Selection from films that contain gallium by ionisation energy

This search targets an ionisation energy of 4.6 eV, within 0.1 eV, among 10 films that contain gallium. Each candidate is calculated separately with PBEsol in CP2K.

For each candidate, the band gap is known from earlier calculations and is listed below.

```
candidate,crystal structure,film,band gap (eV)
Ga5InN6(10-10),P31m,4.9 Å,1.185
Ga5As3P2(110),–,"10 Å, P at the surface",0.673
GaIn2SbAs2(11-20),P3m1,6.5 Å,0.245
NaLiGa2Te4(100),I-4,10.1 Å,1.492
Ga5Sb2As3(110),–,"10 Å, Sb at the surface",0.232
AlGaO3(100),C2/m,5.9 Å,3.085
Ga2In2SbAs3(010),Cm,8.5 Å,0.830
Ga2Se3(0001),P6_122,12.8 Å,0.980
GaInSbAs(11-20),P3m1,8.6 Å,0.962
AlGa2N3(11-20),P3m1,6.3 Å,1.901
```

Guided by earlier results for films that contain gallium, in which the ionisation energy is mostly higher where the band gap is larger, the search proceeds accordingly.

Starting with Ga5InN6(10-10), we obtain an ionisation energy of 5.9 eV. Since the value lies above the target, we choose GaIn2SbAs2(11-20), a crystal with a smaller band gap (0.245 eV). It returns 4.8 eV. This is too high, so a crystal with a smaller band gap follows: Ga5Sb2As3(110), with 0.232 eV. It gives 4.4 eV. Within the candidate set, the search yields no hit. The expected band gap of the wanted crystal, inferred from the results and the guiding rule, lies between 0.232 eV and 0.245 eV. No untried candidate falls in this range. The closest computed value is 4.4 eV, for Ga5Sb2As3(110).